At which strain along [001] under uniaxial stress does the volume per atom of TiAlRu2 (P4/mmm) come to 14.218 Å³, within 0.004 Å³? I used SevenNet-0 calculations in SevenNet 0.13.0 to find out. Calculations are possible at 0, +1, +2 and +3 % only, and at no other setting.

My first run was at +2 %, and the result is 14.243 Å³.
The current value is too high. From physics, stretching a crystal usually gives it more volume. The next setting is therefore +1 %, and there the value is 14.217 Å³.
The result meets the target of 14.218 Å³ within the tolerance, so the search ends after two runs.
Interpolated between the runs, the value of exactly 14.218 Å³ lies at about +1.04 %.